The question here is which pressure gives HgTe (zinc blende) a lattice parameter a of 6.584 Å, within 0.020 Å. It is answered by a series of r2SCAN calculations in VASP 6.6.1. Calculations are available only at the settings 0, 2, 4, 6 and 8 GPa.

The initial run is made at 2 GPa and gives 6.481 Å. It is established that pressure usually shortens the lattice parameters. Since the value so far is too low, the search moved to 0 GPa, where the calculation gave 6.578 Å. Since this value is within the tolerance of the target value, no further runs are needed.